### Step by step: choosing the strain along [0001] under uniaxial stress for a wanted elastic constant C13 in B2SbAs (R3m)

Our goal was an elastic constant C13 of 35.52 GPa, within 0.50 GPa, for B2SbAs (R3m). The question was which strain along [0001] under uniaxial stress gave this, and we found out by calculation with PBEsol in Quantum ESPRESSO. We restricted ourselves to -0.75, 0, +0.75 and +1.5 %, because no calculations could be carried out at any other setting.

As a starting point we chose -0.75 %. The result was 42.78 GPa.

We had started at one end of the range, and the result there was already too high. Because no setting lay further out on that side, the search could only continue in the other direction. The next run used +0.75 % and returned 35.71 GPa.

That was close enough, and the search ended here.